For ZrNb4VN6 (P3m1), the lattice parameter a is to be brought to 3.1199 Å, within 0.0030 Å, by choice of pressure. Each run is a calculation with PET-OMat-S in UPET 0.3.1. Runs can be carried out at 0, 4, 8 and 12 GPa and at no other setting.

The search begins at 0 GPa, where the value is 3.1605 Å. With the value too high, the next setting is chosen on the side indicated by physics: pressure usually shortens the lattice parameters. This gives 8 GPa, with the result 3.1211 Å. The deviation from the target 3.1199 Å is within the tolerance. The search ends here.